Task: find which of 11 crystals with the rock-salt structure has a density of 7.38 g/cm³, within 0.20 g/cm³. Density is calculated one candidate at a time with CHGNet 0.3.0 in the chgnet package. Known mean atomic mass for all candidates is listed below.

| candidate | mean atomic mass (u) |
|---|---|
| HfN | 96.25 |
| FeTe | 91.72 |
| GaAs | 72.32 |
| SnS | 75.38 |
| AgBr | 93.89 |
| SrO | 51.81 |
| TaSi | 104.52 |
| NaH | 12.00 |
| AgCl | 71.66 |
| NdS | 88.15 |
| CdTe | 120.00 |

In earlier results for crystals with the rock-salt structure, the mean atomic mass and the density mostly rise together. A candidate with a higher mean atomic mass is therefore expected to have a higher density.

Candidate one, GaAs, yields 5.99 g/cm³. NdS follows, chosen for its higher mean atomic mass of 88.15 u. Result: 6.15 g/cm³. The result is below target. Next is HfN, with a higher mean atomic mass of 96.25 u, giving 13.73 g/cm³. The last two results, joined by a straight line, point to a mean atomic mass of about 89.46 u. Next is FeTe (91.72 u): 8.07 g/cm³. The results and the guiding rule place the required mean atomic mass between 88.15 u and 91.72 u, for a target of 7.38 g/cm³. No remaining candidate has a mean atomic mass in that range, so the search ends here. The nearest value obtained was 8.07 g/cm³, for FeTe.